Searching crystals that contain niobium for a given formation energy

We seek, among 10 crystals that contain niobium, one with a formation energy of -2.679 eV/atom (tolerance 0.100 eV/atom). Candidates are calculated one by one with PBEsol in Quantum ESPRESSO 7.5.

We begin with the mean nearest-neighbour distance of each candidate, known from earlier calculations.

```
candidate	structure	mean nearest-neighbour distance (Å)
Sr3NbInO7	I4mm	2.1208
Nb3Au5	Im-3m	2.8287
Ca2NbBiO6	Pmm2	2.0415
Nb3Au	Pm-3n	2.6613
LiNbS2	P6_3/mmc	2.4887
Li2NbBiSe6	R-3	2.5955
NbNi2Rh	P4/mmm	2.6023
Ti3NbO8	C2/m	1.9659
K3Ta2NbB2O12	Amm2	1.8403
Nb3N2O3	Cmc2_1	1.9653
```

Among crystals that contain niobium, a larger mean nearest-neighbour distance has mostly gone with a higher formation energy in earlier results, and we use this to choose.

Starting with Li2NbBiSe6, the calculated formation energy is -0.503 eV/atom. The result is too high, so a crystal with a smaller mean nearest-neighbour distance comes next: Nb3N2O3, with a mean nearest-neighbour distance of 1.9653 Å. It gives -1.848 eV/atom. Since the value exceeds the target, we choose a smaller mean nearest-neighbour distance: K3Ta2NbB2O12 (1.8403 Å), which gives -2.673 eV/atom. That matches the target within the tolerance, and the search is complete after three runs.